The lattice parameter a of K2Te (antifluorite) depends on the share of Te replaced by Se. We look for the share of Te replaced by Se that gives 7.6135 Å, within 0.0200 Å. For this we run PBEsol calculations in VASP. The runs are limited to 0, 25, 50, 75 and 100 %.

The first setting tried is 50 %. It yields 7.8603 Å. We are above the target. With one run, the trend is unknown. The next run is at 100 % and gives 7.6191 Å. The value lies within the tolerance. We stop after two runs.